For ZrHf3Si4 (Pm), the biaxial strain in the (001) plane is varied until the volume per atom comes within 0.050 Å³ of 17.581 Å³. All runs use PBE in CP2K. Runs are available only at -2.4, -1.2, 0, +1.2 and +2.4 %.

The first run, at 0 %, gives 17.300 Å³. So far the result is too low. Since stretching a crystal usually gives it more volume, the search moves to +2.4 %. The value there is 17.806 Å³. The last two points, joined by a straight line, meet the target at about +1.3 %. The closest setting on offer is +1.2 %. There the value is 17.552 Å³. That is within the allowed distance from 17.581 Å³. The search is complete.